At which biaxial strain in the (010) plane does the in-plane stress of Ni2SiGe (Pmc2_1) reach -1.43 GPa, within 0.30 GPa? This is answered here by calculations with PBEsol in SIESTA. For reference, the available settings are -1, -0.5, +0.5 and +1 %, and no others.

At +1 %, the first calculation yields 2.87 GPa. The value so far is too high. Since more stretching needs more tensile stress, the next run moves to +0.5 %, which gives 1.40 GPa.

From the last two runs, a linear estimate gives roughly -0.46 %. The next run is at -0.5 %, the nearest available setting, with a result of -1.34 GPa. This lies within the tolerance, so the search ends after three runs.